### Finding the pressure that gives WMoS4 (C2/m) the wanted effective hole mass

We want the pressure at which WMoS4 (C2/m) has an effective hole mass of 0.685 mₑ, within 0.010 mₑ. The calculations for this are done with GFN1-xTB in tblite 0.8.0. One practical point before we go on: calculations can be done only at 0, 1.5, 3 and 6 GPa.

For a start, we try 0 GPa, which gives 0.804 mₑ. Here is what we know so far: the first run used the end of the range, and its value is too high. The remaining settings all lie on one side of it. Trying 3 GPa next, we get 0.723 mₑ. Since the last step helped but fell short, the next run goes further, to 6 GPa. It gives 0.665 mₑ. So the search ends without a match. The target, 0.685 mₑ, lies between the results of the neighbouring settings 3 GPa and 6 GPa, and neither is close enough. Of the two, 6 GPa comes closest with 0.665 mₑ. If we join the two results with a straight line, it crosses the target at about 5.0 GPa.